The question here is at which biaxial strain in the (001) plane the density of Al3Ga5N8 (Cm) reaches 4.86 g/cm³, within 0.02 g/cm³. We answer it with PBE calculations in VASP. You can choose from -2.4, -1.2, 0, +1.2 and +2.4 %. Other settings cannot be run.

Running at +2.4 % first, we obtain 4.78 g/cm³. So far the value is too low, and stretching a crystal usually lowers its density. That points to 0 % as the next setting, and it gives 4.96 g/cm³. A straight line through the last two runs reaches the target at about +1.3 %. The nearest available setting is +1.2 %, which gives 4.87 g/cm³. This is within the tolerance of the target, so the search stops here.